Screening crystals of space group Pm-3m that contain selenium for a chosen Debye temperature

We now ask which of 10 crystals of space group Pm-3m that contain selenium has a Debye temperature of 161 K, within 8 K, calculating the Debye temperature for one candidate at a time with PBEsol in VASP. From earlier calculations we already know the volume per atom of each candidate, as listed in the following table.

\begin{tabular}{lr}
\hline
candidate & volume per atom (Å³) \\
\hline
Cd3PbSe4 & 23.8 \\
K8Te3Se & 42.3 \\
Pb4TeSe3 & 29.8 \\
ScPb3Se4 & 26.6 \\
Ca3ZnSe4 & 23.9 \\
K8TeSe3 & 38.6 \\
Ca4SeS3 & 23.2 \\
Pt4SeS3 & 16.0 \\
Na8SeO3 & 16.9 \\
Na8SeS3 & 23.5 \\
\hline
\end{tabular}

Earlier results for crystals of space group Pm-3m that contain selenium show that those with a larger volume per atom mostly have a lower Debye temperature, and this guides our choice among the candidates. For the first candidate, Na8SeS3, the Debye temperature comes to 334 K. Since the result is too high, K8TeSe3 comes next. Its volume per atom of 38.6 Å³ is larger. The calculation gives 180 K. A linear estimate from the last two results places the target near a volume per atom of 40.5 Å³. Among those left, K8Te3Se comes closest with 42.3 Å³, and the calculation gives 163 K. The result lies close enough to the target of 161 K, and this crystal is therefore the one sought.